Among 8 sheets that contain hafnium, one with an ionisation energy of 5.6 eV is sought. The tolerance is 0.1 eV. Candidates are calculated one after the other with rVV10 in the unnamed code. Earlier calculations give the band gap of each candidate. The table lists them.

```
candidate           form  band gap (eV)
Hf2TiSe4S2  single layer          0.207
HfSe2           4 layers          0.419
HfW2O8          3 layers          3.659
HfSn3S8         2 layers          0.746
ZrHf2Se4S2  single layer          0.743
HfIn2Se3        2 layers          0.300
HfTiGe2Te8      2 layers          0.351
Zr2Hf3SeS9      2 layers          0.976
```

Among sheets that contain hafnium, a larger band gap mostly goes with a higher ionisation energy. Earlier results show this. The choice of candidate follows from it. The first candidate is Zr2Hf3SeS9. Its ionisation energy comes out at 6.3 eV. The result is too high. Next comes HfSe2, with a smaller band gap of 0.419 eV. Its value is 5.6 eV. The match is found. The search ends here, after two runs.